Target: an electron affinity of 4.26 eV (within 0.04 eV) for Ga3Se2S (single layer). The biaxial strain in its plane is varied and each setting is calculated with PBE in VASP. Calculations are available only at -1.5, 0, +1.5 and +3 %.

At 0 %, the starting point, the result is 3.99 eV. Below target, direction unknown: a run at -1.5 % gives 3.73 eV. By linear estimate from the last two runs, the target lies near +1.6 %. The run at +1.5 %, the closest setting available, gives 4.25 eV. With this run the target of 4.26 eV is reached within the tolerance, after three runs in all.

In the following table, the runs are listed in the order in which they were carried out.

| strain (%) | electron affinity (eV) |
|---|---|
| 0 | 3.99 |
| -1.5 | 3.73 |
| 1.5 | 4.25 |